**Target effective electron mass of H3C4S2NO (P-1): scan in pressure**

This section finds the pressure giving H3C4S2NO (P-1) an effective electron mass of 0.78 mₑ, within 0.03 mₑ, using r2SCAN+D3(BJ) calculations in the unnamed code. Runs exist for 0, 1.5, 3 and 6 GPa only. Other settings are not covered.

Starting value: 0.99 mₑ at 0 GPa. After the first run, at a boundary setting, the value exceeded the target. The search continues on the one remaining side with 3 GPa, which yields 0.61 mₑ. The last two runs, joined by a straight line, give an estimate of 1.7 GPa. At 1.5 GPa, the nearest setting available, the result is 0.79 mₑ. With 0.79 mₑ at 1.5 GPa, the target of 0.78 mₑ is met after three runs.